Which of 9 crystals of space group P4mm has a band gap of 3.6 eV, within 0.1 eV? The band gap is calculated for one candidate at a time with PBE0 in VASP. Structure relaxation had been done beforehand with r2SCAN.

The mean atomic mass of each candidate is already known:

```json
[
  {"candidate": "MgHfO3", "mean atomic mass (u)": 50},
  {"candidate": "PbTiO3", "mean atomic mass (u)": 61},
  {"candidate": "LaInAg2Se2O2", "mean atomic mass (u)": 82},
  {"candidate": "MgZrO3", "mean atomic mass (u)": 33},
  {"candidate": "LaAg2BiSe2O2", "mean atomic mass (u)": 94},
  {"candidate": "Ba3ZrTi2O9", "mean atomic mass (u)": 50},
  {"candidate": "LaAg2SbSe2O2", "mean atomic mass (u)": 83},
  {"candidate": "MgSnO3", "mean atomic mass (u)": 38},
  {"candidate": "MgTiO3", "mean atomic mass (u)": 24}
]
```

Among crystals of space group P4mm, a higher mean atomic mass has mostly gone with a smaller band gap in earlier results, and the search uses this. The first candidate is LaInAg2Se2O2, with a band gap of 0.7 eV. The value is too low. Moving to a lower mean atomic mass, we take MgZrO3, whose mean atomic mass is 33 u, and obtain 4.4 eV. Since the value exceeds the target, we pick MgHfO3, with a higher mean atomic mass of 50 u. Its result is 4.2 eV. This is too high, so the next candidate has a higher mean atomic mass: PbTiO3, at 61 u. It gives 3.7 eV. That matches the target of 3.6 eV, and the search among the crystals stops here.